For ZnSiO3 (R32), which strain along [0001] under uniaxial stress gives a volume per atom of 9.320 Å³ within 0.010 Å³? Calculations with SevenNet-0 in SevenNet decide. Only the settings 0, +1.2, +2.4 and +3.6 % are available for calculation.

First run, at +2.4 %: 9.293 Å³. It is known that stretching a crystal usually gives it more volume. With the value too low, the search moves to +3.6 %, which gives 9.360 Å³. The target 9.320 Å³ falls between the results for +2.4 % and +3.6 %, which are adjacent settings. Both miss the tolerance. Closest: +2.4 %, at 9.293 Å³. A straight line between the two results crosses the target near +2.9 %.